This section searches 13 single layers that contain sulfur for an electron affinity of 5.27 eV, within 0.10 eV. Each candidate is calculated in turn with PBE+D3(BJ) in the unnamed plane-wave code.

The table shows the mean nearest-neighbour distance for each candidate. These values were obtained in earlier calculations.

| candidate | mean nearest-neighbour distance (Å) |
|---|---|
| Sn3Se2S4 | 2.610 |
| NbReMoS6 | 2.402 |
| W2Se3S | 2.471 |
| Zr3Hf2S10 | 2.552 |
| PtSnSe2S2 | 2.478 |
| PtS2 | 2.392 |
| Hf4Se3S5 | 2.574 |
| ZrSnS4 | 2.561 |
| SiS2 | 2.140 |
| Zr3SnS8 | 2.570 |
| ZrHf2Se4S2 | 2.601 |
| Li3AlGa2S6 | 2.328 |
| ZnGa2S4 | 2.284 |

Among single layers that contain sulfur, a larger mean nearest-neighbour distance mostly goes with a larger electron affinity. The search uses this to pick candidates. The first candidate is W2Se3S. Its electron affinity comes out as 3.51 eV. The result is too low. So the search turns to a larger mean nearest-neighbour distance. The choice is Sn3Se2S4, at 2.610 Å. Its result is 5.17 eV. The tolerance is met. The search ends after two runs.